I looked for the biaxial strain in the (0001) plane at which the strain normal to the plane of Al2NiAg (R3m) comes to 0.9 %, within 0.2 %, using PBEsol in VASP. Runs are possible only at -3, -1.5, +1.5 and +3 %.

Starting at +1.5 % gives -1.0 %. The value so far is too low. Since a crystal that is stretched in a plane usually gets thinner across it, the next run was -1.5 %, which gave 1.0 %. That is within the tolerance of the target, so the search ends here.